Question: which of 12 films that contain tantalum has an electron affinity of 5.1 eV, within 0.1 eV? The electron affinity is calculated with HSE06@PBE in GPAW, one candidate at a time. Before these calculations, the structures were relaxed with PBEsol. From earlier calculations, the band gap is known for every candidate. It is listed below.

```json
[
  {"candidate": "LiLa2TaO6(010)", "crystal structure": "P2_1/c", "film": "11.5 Å", "band gap (eV)": 5.2},
  {"candidate": "Ta2ZnO6(001)", "crystal structure": "C2", "film": "17.5 Å", "band gap (eV)": 5.6},
  {"candidate": "Ta3In3Se4O8(001)", "crystal structure": "–", "film": "8 Å, Se at the surface", "band gap (eV)": 1.2},
  {"candidate": "TaNO(100)", "crystal structure": "C2/m", "film": "6.2 Å", "band gap (eV)": 3.8},
  {"candidate": "TaAlO4(010)", "crystal structure": "Pbcn", "film": "16.9 Å", "band gap (eV)": 5.2},
  {"candidate": "LiTaO3(11-20)", "crystal structure": "R3c", "film": "5.1 Å", "band gap (eV)": 5.7},
  {"candidate": "TaBO4(100)", "crystal structure": "I4_1/amd", "film": "9.3 Å", "band gap (eV)": 4.9},
  {"candidate": "YTaO4(100)", "crystal structure": "P2_1", "film": "15.3 Å", "band gap (eV)": 4.8},
  {"candidate": "TaPO5(100)", "crystal structure": "–", "film": "10 Å, O at the surface", "band gap (eV)": 4.5},
  {"candidate": "Ta2SbN5(001)", "crystal structure": "–", "film": "10 Å, Sb at the surface", "band gap (eV)": 1.5},
  {"candidate": "TaGaO4(110)", "crystal structure": "I4_1/amd", "film": "4.5 Å", "band gap (eV)": 4.2},
  {"candidate": "Ta3N5(001)", "crystal structure": "Cmcm", "film": "5.1 Å", "band gap (eV)": 1.8}
]
```

Earlier results for films that contain tantalum show a trend. Those with a larger band gap mostly have a smaller electron affinity. This guides the choice.

TaAlO4(010) is calculated first. It gives 3.1 eV. Since the result is too low, the next candidate has a smaller band gap. This is Ta3N5(001), with 1.8 eV. Its result: 4.0 eV. Too low. Next comes a crystal with a smaller band gap, Ta3In3Se4O8(001) (1.2 eV). Result: 5.1 eV. This is the crystal that was sought.